### Minimum direct gap of BaAlGeH (P3m1) and the biaxial strain in the (0001) plane required for a given value

At what biaxial strain in the (0001) plane does the minimum direct gap of BaAlGeH (P3m1) reach 1.129 eV, within 0.010 eV? Calculations with PBEsol in VASP 6.6.1 are used to answer this. The settings open to calculation are restricted to -2, -1, 0, +1 and +2 %.

Starting at 0 %, one obtains 1.186 eV. The value exceeds the target. As one run does not reveal the direction, -2 % is tried next, giving 1.297 eV. From the last two runs, a linear estimate puts the target at about +1.0 %. At +1 %, the nearest setting to this, the result is 1.123 eV. The target of 1.129 eV is met at +1 %, with 1.123 eV, after three runs.

The following table gives every run, in the sequence in which it was performed.

```
strain (%),minimum direct gap (eV)
0,1.186
-2,1.297
1,1.123
```